The strain along [110] under uniaxial stress at which Sc3AlN4 (P-43m) reaches a given volume per atom

This part of the data set asks at which strain along [110] under uniaxial stress the volume per atom of Sc3AlN4 (P-43m) reaches 13.222 Å³, within 0.006 Å³. The answer comes from calculations with PBEsol in VASP. The settings covered by the runs are -1.5, -0.75, 0, +0.75 and +1.5 %. No other settings can be checked with this data.

A first run is made at 0 %. It gives 13.254 Å³. At this point the value is too high. The search continues on the side given by the fact that stretching a crystal usually gives it more volume, which leads to -1.5 % and a result of 13.188 Å³. From a straight line through the last two points, the target lies at about -0.73 %. The run at -0.75 %, which is closest to that, gives 13.223 Å³. Since this falls within the tolerance, the search is complete.